## Locating a crystal of required ionisation energy among films with (11-20) faces

Problem: from 12 films with (11-20) faces, find a crystal with an ionisation energy of 5.99 eV (tolerance 0.04 eV). The ionisation energy is computed with r2SCAN in GPAW 26.7.0 for one candidate at a time.

The band gap of each candidate is known from earlier calculations and is listed below.

| candidate | crystal structure | film | band gap (eV) |
|---|---|---|---|
| KIO3(11-20) | R3m | 12.3 Å | 3.438 |
| Al2SbP(11-20) | R3m | 12.4 Å | 0.928 |
| Si3Sn(11-20) | P3m1 | 4.0 Å, H-capped | 3.023 |
| GaAlAs2(11-20) | R3m | 8.0 Å | 1.428 |
| AlIn2Sb3(11-20) | P3m1 | 9.1 Å | 1.083 |
| Zn2CdSe3(11-20) | P3m1 | 8.2 Å | 2.114 |
| AlInAs2(11-20) | P3m1 | 8.3 Å | 1.809 |
| ZnHgSe2(11-20) | R3m | 8.3 Å | 1.450 |
| MgSiN2(11-20) | R-3m | 5.7 Å | 2.780 |
| CsGeCl3(11-20) | R3m | 3.9 Å | 3.868 |
| CdPbTeS(11-20) | R3m | 6.3 Å | 2.173 |
| InSb(11-20) | wurtzite | 9.4 Å | 1.305 |

For films with (11-20) faces, earlier results indicate that a larger band gap mostly goes with a higher ionisation energy. The search uses this relation.

The calculation for ZnHgSe2(11-20), the first candidate, gives an ionisation energy of 5.83 eV. Since the value falls short of the target, we turn to a crystal with a larger band gap, Zn2CdSe3(11-20) (2.114 eV). Its result is 5.99 eV. This crystal is the one sought, and the search ends.